## Shear modulus among crystals that contain aluminium

Here the target is a shear modulus of 121 GPa, within 3 GPa. There are 13 crystals that contain aluminium to choose from. We work through them one at a time with r2SCAN+D3(BJ)-ATM in the unnamed plane-wave code. Each candidate's formation energy is already known from earlier work. Here they are.

```
candidate,formation energy (eV/atom)
ScAlO3 (R3c),-3.5756
Al3AsP2 (Cmc2_1),-0.6840
Ba2NbAlO6 (P4/mmm),-3.2119
Al2O3 (R-3c),-3.3446
Al3Sb2As (P3m1),-0.3142
TiAl2Ag (P4/mmm),-0.2683
Ba2AlSbO6 (P4/mmm),-2.7010
AlInO3 (R3c),-2.5572
AlBPN (P3m1),-0.8943
Al6As5P (P31m),-0.6231
Ba2TaAlO6 (P4/mmm),-3.2880
Al2PN (R3m),-0.8109
Li3Al2GaO6 (C2/m),-2.7396
```

Among crystals that contain aluminium, a higher formation energy mostly goes with a lower shear modulus. We use this to choose the next candidate.

1. We begin with Al3AsP2. It gives 48 GPa.
2. The value falls short. We choose Ba2NbAlO6 next, since its formation energy, -3.2119 eV/atom, is lower. It gives 115 GPa.
3. A straight line through the last two results puts the target at a formation energy of about -3.4383 eV/atom. Of the candidates left, Al2O3 comes nearest, at -3.3446 eV/atom, and it gave 168 GPa.
4. A higher formation energy should bring the value down. So we try Ba2TaAlO6, at -3.2880 eV/atom. The result is 119 GPa.

That matches 121 GPa. The search ends after four runs.